Using VASP 6.6.1 with PBEsol, we calculate the bulk modulus of 10 crystals that contain sodium one at a time, until one reaches 21.8 GPa within 2.0 GPa. Before starting, it helps to recall the mean nearest-neighbour distance of the candidates, known from earlier calculations:

| candidate | mean nearest-neighbour distance (Å) |
|---|---|
| Na3AsSe4 (P-42_1c) | 2.583 |
| Na2AgSn (F-43m) | 3.044 |
| NaLi5 (P-62m) | 3.133 |
| NaSbO3 (P4/mbm) | 2.075 |
| Na3Lu2YS6 (C2/m) | 2.723 |
| RbNaLi2O2 (Pmn2_1) | 2.102 |
| Na4IF3 (Pm-3m) | 2.705 |
| CsNaI2 (P4/mmm) | 3.608 |
| K3NaS2O8 (P-3m1) | 1.806 |
| K7NaSe4 (P-43m) | 3.231 |

For crystals that contain sodium, earlier results suggest a simple trend: the mean nearest-neighbour distance and the bulk modulus tend to move in opposite directions, so a larger mean nearest-neighbour distance mostly means a lower bulk modulus. We let this trend guide the search.

The first candidate is K3NaS2O8, and its bulk modulus comes out as 35.2 GPa. That lies above the target, so we look for a larger mean nearest-neighbour distance. The choice is RbNaLi2O2, whose mean nearest-neighbour distance is 2.102 Å, and the result is 25.9 GPa. We are above the target, and a crystal with a larger mean nearest-neighbour distance comes next: Na3AsSe4, at 2.583 Å. Its result is 23.0 GPa. Na3AsSe4 meets the target with 23.0 GPa, against 21.8 GPa, after three runs.